# Control of the pressure to set the c-axis Drude plasma energy of HfB2 (P6/mmm)

At which pressure does HfB2 (P6/mmm) attain a c-axis Drude plasma energy of 4.732 eV (tolerance 0.004 eV)? This is addressed with r2SCAN calculations performed in the unnamed code. Calculations are available only at the following settings: 0, 2.5, 5, 7.5 and 10 GPa.

At 0 GPa, the initial calculation yields 4.668 eV.
An extreme setting was tried first. Its result was too low, which leaves only the settings on one side of it. Of these, 5 GPa is run next and gives 4.712 eV.
The linear estimate is 7.3 GPa. The nearest setting, 7.5 GPa, is calculated next and gives 4.732 eV.
This lies within the tolerance, and the search ends.